Lattice parameter c of Hf3GeO8 (Cmmm) as a function of pressure

Question: at which pressure does the lattice parameter c of Hf3GeO8 (Cmmm) reach 3.5316 Å, within 0.0020 Å? We answer this with PET-OMat-S calculations in UPET. Only the settings 0, 3, 6, 9 and 12 GPa are available for runs.

At 3 GPa, the first calculation gives 3.5238 Å.

The last result is too low. The relevant physics is that pressure usually shortens the lattice parameters. 0 GPa lies on the side this suggests. Its result is 3.5360 Å.

None of the available settings hits the target of 3.5316 Å. It sits between the results for the adjacent settings 0 GPa and 3 GPa. Both are outside the tolerance. Of the two, 0 GPa is closer, with 3.5360 Å. Linear interpolation reaches the target at about 1.1 GPa.